The goal is a density of states near the Fermi level of 0.692 states/eV per atom for Mn4SiGe3 (R3), within 0.010 states/eV per atom. We look for the biaxial strain in the (11-20) plane that gives it. The runs use PBE in the unnamed code. The catch is that runs exist for -1.5, 0, +1.5 and +3 % and for nothing in between.

The first run is at 0 %. It gives 0.596 states/eV per atom.

We are below the target. To learn which way to move, we run at +1.5 %. The result is 0.527 states/eV per atom.

Use the last two points for a linear estimate. That gives about -2.1 %. The available setting nearest to it is -1.5 %, with 0.688 states/eV per atom.

That is close enough to the target. The search took three runs.